# Target band gap for BN (P-6m2): search over pressure

At which pressure does the band gap of BN (P-6m2) come to 4.768 eV, within 0.006 eV? Calculations with r2SCAN+rVV10 in VASP are used to answer this. Runs can be performed at 0, 2, 4 and 8 GPa, and at no other setting.

A first calculation at 0 GPa gives 4.887 eV.

The first run used the extreme setting at one end of the available range, and its value was already too high. Only settings on one side of it could therefore bring the value down, and the next run used 2 GPa, which gave 4.867 eV.

Moving further in the same direction, the next run at 4 GPa gives 4.852 eV, since the last step was not sufficient.

Not far enough yet, though in the right direction. At 8 GPa, further along, the result is 4.770 eV.

This is within the tolerance, and the search was stopped after four runs.

For reference, the runs are tabulated below in the order in which they were made.

| pressure (GPa) | band gap (eV) |
|---|---|
| 0 | 4.887 |
| 2 | 4.867 |
| 4 | 4.852 |
| 8 | 4.770 |